Here we have 10 crystals that contain sulfur. We want one whose Fermi velocity is 8.1 ×10⁵ m/s, give or take 0.2 ×10⁵ m/s. The runs use PBE in GPAW, one candidate at a time.

For each candidate, earlier calculations provide the mean nearest-neighbour distance. The following table collects them.

| candidate | structure | mean nearest-neighbour distance (Å) |
|---|---|---|
| In2TeS | R-3m | 2.9412 |
| TaInS2 | P-6m2 | 2.5854 |
| ZrMoS2 | Pmm2 | 2.5367 |
| HfS | rock salt | 2.5845 |
| BiS | rock salt | 2.9732 |
| MnCoS | half-Heusler | 2.3583 |
| ZnPbSeS | P4/mmm | 2.8379 |
| GaS | rock salt | 2.6349 |
| NaVS2 | R3m | 2.5562 |
| NaInS | P4/mmm | 2.7054 |

Earlier results hold a useful hint for crystals that contain sulfur. Those with a larger mean nearest-neighbour distance tend to have a higher Fermi velocity. So the mean nearest-neighbour distance guides the search.

The first candidate is NaVS2. Its Fermi velocity comes out as 0.8 ×10⁵ m/s. The value is below the target. Next comes In2TeS, whose mean nearest-neighbour distance is larger at 2.9412 Å. The result is 6.9 ×10⁵ m/s. The result is too low. A crystal with a larger mean nearest-neighbour distance should help. We choose BiS, at 2.9732 Å, and get 8.1 ×10⁵ m/s. So this is the crystal we were looking for.